A series of SevenNet-l3i5 calculations with SevenNet 0.13.0 was used to identify the biaxial strain in the (001) plane at which the volume per atom of ZrHf3O8 (P-4m2) comes to 11.130 Å³, within 0.030 Å³. Calculations are available only at the following settings: -3, -2, -1 and 0 %.

The search started at 0 % with a result of 11.384 Å³. It is known that stretching a crystal usually gives it more volume. As the value so far was too high, the search moved to -1 %, where the result was 11.207 Å³.

The previous change moved the value toward the target without reaching it. Proceeding further, to -2 %, yields 11.033 Å³. Between the neighbouring settings -2 % and -1 %, the computed values enclose the target of 11.130 Å³, yet both lie outside the tolerance. The best available result is therefore that of -1 %, 11.207 Å³. On linear interpolation, the target would be reached at approximately -1.4 %.